This search determines the biaxial strain in the (100) plane that brings the volume per atom of Co7W (Pmm2) to 11.48 Å³ (tolerance 0.01 Å³). Each run is a PBE calculation in VASP 6.6.1. Runs are available only at 0, +0.5, +1 and +1.5 %.

At 0 %, the starting point, the result is 11.41 Å³. The result so far is too low. Since stretching a crystal usually gives it more volume, the next run uses +1 %, which gives 11.55 Å³.

A straight line through the last two runs reaches the target at about +0.50 %. The nearest available setting, +0.5 %, gives 11.48 Å³. This meets the target of 11.48 Å³ within the allowed deviation. No further runs are needed.